Si2GeC (Pmn2_1): biaxial strain in the (001) plane required for a target volume per atom

Calculations with PBEsol in GPAW 26.7.0 determine at which biaxial strain in the (001) plane the volume per atom of Si2GeC (Pmn2_1) reaches 14.78 Å³ within 0.02 Å³. Calculations are available only at -0.75, 0, +0.75 and +1.5 %.

At −0.75 %, the first run yields 14.65 Å³.

Because stretching a crystal usually gives it more volume, a value that is too low calls for +0.75 %. This gives 14.90 Å³.

From a straight line through the last two results, the target lies at about +0.03 %. We run at 0 %, the nearest setting available, and obtain 14.77 Å³.

This meets the target within tolerance, which ends the search.

The following table collects all runs from the preceding description, in the order in which they were made.

| strain (%) | volume per atom (Å³) |
|---|---|
| −0.75 | 14.65 |
| 0.75 | 14.90 |
| 0 | 14.77 |